The task was to identify which of 10 films that contain lithium has a band gap of 3.50 eV within 0.10 eV. The band gap was computed successively for individual candidates with PBEsol in Quantum ESPRESSO.

As a starting point, the table below lists the mean nearest-neighbour distance of each candidate as obtained in earlier calculations.

| candidate | crystal structure | film | mean nearest-neighbour distance (Å) |
|---|---|---|---|
| Li2CN2(100) | I4/mmm | 5.5 Å | 1.537 |
| CaLiP(10-10) | P-62m | 6.0 Å | 2.636 |
| Li2MgPb(0001) | P6_3/mmc | 13.0 Å | 2.834 |
| Li5Mg(11-20) | P-6m2 | 6.1 Å | 2.962 |
| Li4Mg(100) | C2/m | 6.8 Å | 2.883 |
| LiInO2(110) | I4_1/amd | 6.1 Å | 1.939 |
| Li2SiO3(110) | Cmc2_1 | 14.0 Å | 1.708 |
| LiCoO2(11-20) | P6_3mc | 7.0 Å | 1.869 |
| LiFeO2(001) | I4_1/amd | 6.1 Å | 1.994 |
| Li2AlGaO4(010) | C2/m | 7.1 Å | 1.896 |

Earlier results establish a tendency within films that contain lithium: those with a larger mean nearest-neighbour distance mostly have a smaller band gap. The candidates were chosen with this in mind.

We began with LiInO2(110), for which the band gap is 1.77 eV. To raise the result, we selected a crystal with a smaller mean nearest-neighbour distance: Li2CN2(100), at 1.537 Å. Its calculation yields 3.43 eV. With the tolerance met, this crystal is identified as the one sought.